# Selecting from crystals that contain niobium by formation energy

Target: a formation energy of −0.38 eV/atom ± 0.05 eV/atom, sought among 13 crystals that contain niobium. Each candidate is a separate PBEsol calculation in the unnamed code.

Values of mean nearest-neighbour distance from earlier calculations are listed for every candidate below.

| candidate | mean nearest-neighbour distance (Å) |
|---|---|
| Nb2F (Fmmm) | 2.0747 |
| HfTa2Nb2N5 (Amm2) | 2.1729 |
| YNbPb2O6 (Fm-3m) | 2.1903 |
| NbMo2 (cubic Laves) | 2.7590 |
| Nb4Si2CN (P-3m1) | 2.2974 |
| Nb2Cr3Mo3N8 (Pm) | 2.0591 |
| Nb3As (Pm-3n) | 2.6163 |
| Ta4NbP5 (P-6m2) | 2.5192 |
| NbAlRh2 (P4/mmm) | 2.6157 |
| TiNbN2 (P-3m1) | 2.1396 |
| NbAlPtRu (P4mm) | 2.6114 |
| Nb4CN3 (P4/mmm) | 2.1908 |
| NbSbS4 (I-4) | 2.3316 |

Earlier work on crystals that contain niobium suggests that their mean nearest-neighbour distances and formation energies mostly rise together, a larger mean nearest-neighbour distance going with a higher formation energy. That guided the selection here.

Starting with YNbPb2O6, the calculated formation energy is −2.28 eV/atom. Too low. Moving to a larger mean nearest-neighbour distance, the search takes NbMo2, at 2.7590 Å, which returns 0.11 eV/atom. Taking the last two results as points on a straight line places the target at a mean nearest-neighbour distance near 2.6424 Å. With 2.6163 Å, Nb3As is the nearest remaining candidate. It gives −0.42 eV/atom. That matches −0.38 eV/atom closely enough, so the search stops after three runs.